The question addressed here is what pressure gives HfAl2SnO6 (P4/mmm) a lattice parameter a of 3.697 Å, allowing a deviation of 0.002 Å. It is answered by calculations with PBE in Quantum ESPRESSO. The available settings are limited to 0, 2, 4 and 6 GPa.

The search begins at 0 GPa, where the result is 3.708 Å. So far the value is too high. It is known that pressure usually shortens the lattice parameters. The search therefore continues with 2 GPa, and the result is 3.697 Å. The tolerance is satisfied with this run, which concludes the search after two runs.